# Adjusting biaxial strain in the (001) plane to bring WMoO6 (Fm-3m) to a target density

I want the biaxial strain in the (001) plane at which WMoO6 (Fm-3m) has a density of 5.47 g/cm³, to within 0.03 g/cm³. The runs are PBE calculations in CP2K. Runs are possible at -2.4, -1.2, 0, +1.2 and +2.4 % only, so I have to work with those points.

Starting point: -1.2 %, giving 5.71 g/cm³.

Stretching a crystal usually lowers its density. With the current value too high, that points me to +1.2 %, and the run there gives 5.47 g/cm³. Close enough to 5.47 g/cm³. I stop the search after two runs.